This memo tracks a search through 13 crystals of four elements for a band gap of 0.5 eV, within 0.1 eV. Each candidate is run separately with PBEsol in SIESTA.

From earlier calculations, the candidates have the following values of formation energy:

```
candidate   structure  formation energy (eV/atom)
Li2AlGa2As       P3m1                      -0.268
Mg4TeSeS2       P-4m2                      -1.203
AlIn2AsP2          Cm                      -0.300
Na2InBC2        P-6m2                       0.957
Al3Ga2AsP4        R3m                      -0.477
Mg6SiTe2C       Fm-3m                      -0.275
AlGa3Te2S4         Cm                      -0.676
Hf2V2Si3Ge         Pm                      -0.557
CaAgPO4          Cmcm                      -2.235
GaInBiSb          R3m                       0.005
BaZr2SnO6      P4/mmm                      -3.005
AlIn4Sb3N2        R3m                       0.178
NaGa2CuO4       P-6m2                      -1.515
```

Within crystals of four elements, the band gap is mostly smaller when the formation energy is higher, based on earlier results. We lean on that here.

For the first candidate, AlIn2AsP2, the band gap is 0.9 eV. That is too high, so we move to a crystal with a higher formation energy: AlIn4Sb3N2, at 0.178 eV/atom. It gives 0.0 eV. A linear estimate from the last two points lands at about -0.088 eV/atom for formation energy. The closest remaining candidate is GaInBiSb (0.005 eV/atom), which gives 0.0 eV. The result is below target, so a lower formation energy is called for. Mg6SiTe2C has -0.275 eV/atom and comes out at 0.7 eV. A straight line through the last two results puts the target at a formation energy of about -0.195 eV/atom. Of the crystals left, Li2AlGa2As comes nearest, at -0.268 eV/atom, and it gives 0.0 eV. That wraps up the search. Going by the results so far and the rule we used to guide it, the crystal we want should have a formation energy between -0.275 eV/atom and -0.268 eV/atom, but none of the untried candidates falls in that range. The closest result was Mg6SiTe2C's, at 0.7 eV.